# Search over share of Cd replaced by Mg for a set band gap of Cd3Se2S (Cmc2_1)

Search for the share of Cd replaced by Mg that brings the band gap of Cd3Se2S (Cmc2_1) to 1.46 eV, within 0.10 eV, using PBEsol calculations in VASP 6.6.1. Possible settings for the runs: 0, 33.3, 66.7, 83.3 and 100 % only.

Run 1, at 100 %, gives 2.73 eV. An end setting was used first and its value is too high. Only one side is left to search, and 83.3 % comes next, with 2.36 eV. The last two runs, joined by a straight line, meet the target at roughly 43 %. Using 33.3 %, the nearest available, gives 1.39 eV. This is close enough to 1.46 eV, so the search ends here, after three runs.